## Choice of strain along [1-100] under uniaxial stress for a target volume per atom in NaLuS2 (R-3m)

At what strain along [1-100] under uniaxial stress does NaLuS2 (R-3m) have a volume per atom of 21.512 Å³, to within 0.030 Å³? I find out with calculations in VASP 6.6.1, using PBEsol. For this question I am restricted to runs at 0, +1.5, +3 and +4.5 %.

At 0 % the result is 21.160 Å³. So far the result is too low. It is known that stretching a crystal usually gives it more volume. This points me to +1.5 %, and that run gives 21.331 Å³.

A straight line through the last two runs reaches the target at about +3.1 %. The nearest setting available is +3 %, which gives 21.506 Å³. This is within the tolerance, so I stop here.

Below, in order of execution, are all the runs covered in this entry.

| strain (%) | volume per atom (Å³) |
|---|---|
| 0 | 21.160 |
| 1.5 | 21.331 |
| 3 | 21.506 |